Finding a target band gap among crystals of space group I-42d

Using LDA (VWN) in FLEUR MaX-R8.1, the band gap was calculated for one candidate at a time, to find which of 8 crystals of space group I-42d reaches 1.879 eV, within 0.080 eV. The crystal structures were relaxed beforehand with PBEsol, a different method from the one used for the values here. Below are the candidates with their mean atomic mass, a property known in advance.

<table>
<tr><th>candidate</th><th>mean atomic mass (u)</th></tr>
<tr><td>MgSiN2</td><td>20.10</td></tr>
<tr><td>CdGeAs2</td><td>83.72</td></tr>
<tr><td>Ge2SiN4</td><td>32.77</td></tr>
<tr><td>InBN2</td><td>38.41</td></tr>
<tr><td>ScInN2</td><td>46.95</td></tr>
<tr><td>BeSnAs2</td><td>69.39</td></tr>
<tr><td>ZnGeP2</td><td>49.99</td></tr>
<tr><td>InAlN2</td><td>42.45</td></tr>
</table>

The choice is guided by earlier results for crystals of space group I-42d. In these, crystals with a higher mean atomic mass mostly have a smaller band gap.

A first calculation for InAlN2 yields a band gap of 1.412 eV. The value falls short, which points to a crystal with a lower mean atomic mass. Next is Ge2SiN4 (32.77 u), giving 2.609 eV. Drawing a straight line through the two most recent results gives a mean atomic mass of roughly 38.67 u. Among those left, InBN2 (38.41 u) is nearest, and its result is 1.903 eV. That settles it. This crystal is the one looked for, after three runs in total.